Which of these 14 films with (001) faces that contain platinum has a surface energy of 2.3 J/m², to within 0.1 J/m²? To find out, we calculate the surface energy for one candidate at a time, using MEAM in LAMMPS 22 Jul 2025.

For each candidate, the mean nearest-neighbour distance is already known from earlier calculations. The table that follows lists them.

| candidate | crystal structure | film | mean nearest-neighbour distance (Å) |
|---|---|---|---|
| CoPt(001) | P2/m | 6.5 Å | 2.5811 |
| NiPt3(001) | C2/c | 6.6 Å | 2.6521 |
| VPt2(001) | Immm | 16.9 Å | 2.6889 |
| Cu5Pt(001) | P2/m | 6.2 Å | 2.5491 |
| Cu4Pt(001) | Immm | 19.7 Å | 2.5385 |
| Ni3Pt(001) | C2/c | 7.3 Å | 2.4889 |
| AlPt(001) | P2_13 | 9.8 Å | 2.4979 |
| Ni2Pt(001) | P2/m | 6.3 Å | 2.5065 |
| PtMo(001) | Pmma | 9.8 Å | 2.7204 |
| Pt2Mo(001) | Immm | 4.1 Å | 2.7683 |
| Cu2Pt(001) | I4/mmm | 19.6 Å | 2.5774 |
| Ni3Pt2(001) | C2/m | 12.4 Å | 2.5142 |
| Pt(001) | fcc | 6.0 Å | 2.7411 |
| TiPt8(001) | I4/mmm | 3.9 Å | 2.6890 |

Earlier calculations on films with (001) faces that contain platinum show a trend that guides our choice: crystals of this kind with a larger mean nearest-neighbour distance mostly have a higher surface energy.

We begin the search with CoPt(001). The result is 2.0 J/m². Since the value is too low, a crystal with a larger mean nearest-neighbour distance is chosen next. This is NiPt3(001), with 2.6521 Å, and it gives 1.7 J/m². With NiPt3(001), the value went the wrong way, even though the rule of thumb suggested otherwise. This shows that the mean nearest-neighbour distance alone does not decide the result. The search goes on. Since the value is too low, a crystal with a larger mean nearest-neighbour distance is chosen next. This is Pt(001), with 2.7411 Å, and it gives 2.3 J/m². This falls within the tolerance, so the search is complete after three runs, and this crystal is our answer.